The density of BN (R3m) is to be brought to 2.15 g/cm³, within 0.01 g/cm³, by choosing the biaxial strain in the (0001) plane. Calculations use GFN1-xTB in tblite. Only the settings -1, 0, +1 and +2 % are available for calculation.

A first calculation at 0 % gives 2.23 g/cm³.

The last result was too high. The relevant physical fact is that stretching a crystal usually lowers its density. Accordingly, +2 % was chosen next. This run gave 2.15 g/cm³. This is within the tolerance. The search is complete.